## Finding the pressure that gives Ta3WC4 (R-3m) the wanted lattice parameter a

This entry searches for the pressure at which the lattice parameter a of Ta3WC4 (R-3m) is 3.0703 Å, allowing 0.0030 Å. PET-OMAD-S calculations in UPET 0.3.1 supply the values. The calculations can be set up at 0, 5, 10 and 20 GPa, and at no other settings.

First run: at 0 GPa, the value is 3.1278 Å. The value so far is too high. Since pressure usually shortens the lattice parameters, the next run moves to 10 GPa, which gives 3.0971 Å. A linear estimate from the last two points puts the target near 18.7 GPa. I run at 20 GPa, the closest setting, and get 3.0699 Å. That is close enough to the target of 3.0703 Å, and the search stops after three runs.